Target: a band gap of 2.92 eV ± 0.10 eV. Candidates: 12 crystals with the spinel structure. Method: HSE06@PBE, GPAW 26.7.0, one candidate per run. Geometries were taken from a prior relaxation with PBE. Already available for all candidates is the mean atomic mass, tabulated below.

| candidate | mean atomic mass (u) |
|---|---|
| ZnAl2S4 | 35.37 |
| ZnIn2O4 | 51.29 |
| ZnRh2O4 | 47.89 |
| ZnAl2O4 | 26.19 |
| Ge2SiN4 | 32.77 |
| ZnGa2O4 | 38.40 |
| Si2GeN4 | 26.40 |
| Al2CdS4 | 42.09 |
| HgAl2Se4 | 81.49 |
| In2HgS4 | 79.78 |
| CaRh2O4 | 44.27 |
| Al2CdTe4 | 96.68 |

Among crystals with the spinel structure, earlier calculations indicate that a higher mean atomic mass usually goes with a smaller band gap, and the search is guided accordingly.

1. Candidate 1: ZnAl2O4. Result: 5.68 eV.
2. Too high. Moving to a higher mean atomic mass, the search takes In2HgS4, whose mean atomic mass is 79.78 u, and obtains 1.24 eV.
3. Linear estimate from the last two results: a mean atomic mass of about 59.50 u. The closest candidate left is ZnIn2O4, at 51.29 u, which gives 2.64 eV.
4. Joining the two latest results by a straight line places the target near a mean atomic mass of 45.59 u. CaRh2O4, with 44.27 u, is the nearest remaining candidate and yields 2.89 eV.

That identifies the crystal in question, and the search stops here.